### Sn (I4_1/amd): shortest interatomic distance against pressure

Runs in the unnamed code with PBEsol are used to find the pressure at which the shortest interatomic distance of Sn (I4_1/amd) comes to 2.90 Å, to within 0.02 Å. Calculations are limited to -2, -1, 0, 1.8, 4.2, 4.5, 9, 30 and 45 GPa.

A first run is made at −1 GPa. It gives 3.04 Å.

1.8 GPa is tried next because the value so far is too high and pressure usually brings the atoms closer together. The result is 2.99 Å.

A straight line through the last two runs reaches the target at about 6.84 GPa. The nearest available setting, 9 GPa, gives 2.90 Å.

That is within the tolerance, so the search ends here.